### Search among crystals of two elements for a chosen elastic constant C12

vdW-DF-cx calculations in VASP are used to find, among 11 crystals of two elements, one with an elastic constant C12 of 116.1 GPa. A result within 7.0 GPa counts as a match. Candidates are calculated one by one.

Below is the volume per atom for every candidate. These values were calculated earlier.

\begin{tabular}{lr}
\hline
candidate & volume per atom (Å³) \\
\hline
CO2 (P4\_2/mnm) & 15.869 \\
FePd (CsCl type) & 13.562 \\
FeMo (CsCl type) & 13.128 \\
LaAl2 (cubic Laves) & 22.045 \\
CoO (rock salt) & 9.014 \\
GaAs (zinc blende) & 22.902 \\
ZrRu (CsCl type) & 16.968 \\
GaSb (zinc blende) & 28.829 \\
ZnO (rock salt) & 9.824 \\
VC (rock salt) & 8.846 \\
CdO (rock salt) & 13.103 \\
\hline
\end{tabular}

Within crystals of two elements, the elastic constant C12 is mostly lower where the volume per atom is larger. Earlier results show this trend. It guides which candidate comes next.

1. GaSb is calculated first. It gives 36.7 GPa.
2. Below the target. The search turns to LaAl2, whose volume per atom is 22.045 Å³, a smaller value. Its result is 33.8 GPa.
3. The result for LaAl2 moved away from the target, against the rule of thumb. The volume per atom is not all that counts. Being below the target, the result calls for a smaller volume per atom. The next candidate, FePd at 13.562 Å³, gives 204.1 GPa.
4. A linear estimate from the last two results gives a volume per atom of about 17.945 Å³. The closest remaining candidate is ZrRu, at 16.968 Å³. The result is 120.5 GPa.

This crystal is the match. The search took four runs.